Our question concerns TiSnO3 (Amm2): for which pressure is its density equal to 6.00 g/cm³, within a tolerance of 0.02 g/cm³? We answer it by calculation, using UPET 0.3.1 with PET-OMAD-S. It should be kept in mind that runs are possible at 0, 2.5, 5 and 10 GPa and at no other settings.

To begin with, we try 0 GPa, and the result is 5.76 g/cm³. Our result is too low, and we use what is known to decide the next step. As pressure raises the density, the appropriate setting is 2.5 GPa. With it we obtain 5.90 g/cm³. A straight line through the last two results reaches the target at about 4.3 GPa. The nearest available setting is 5 GPa, which gives 6.01 g/cm³. The value of 6.01 g/cm³ at 5 GPa lies within the tolerance of the target, 6.00 g/cm³, so no further runs are required. The search took three runs.